We want to find the pressure at which the change in volume per atom of AlInAs2 (P-4m2) reaches -2.8 %, within 0.3 %. To answer this, we run PBEsol calculations in Quantum ESPRESSO. The settings open to us are limited to 2, 4, 6 and 8 GPa, so only these can be considered.

The first run, at 4 GPa, gives -5.4 %. This is too low, and a single run does not tell us which way to go, so we make a second run at 2 GPa. It gives -2.9 %. With this, the target of -2.8 % is met within the tolerance, and we stop.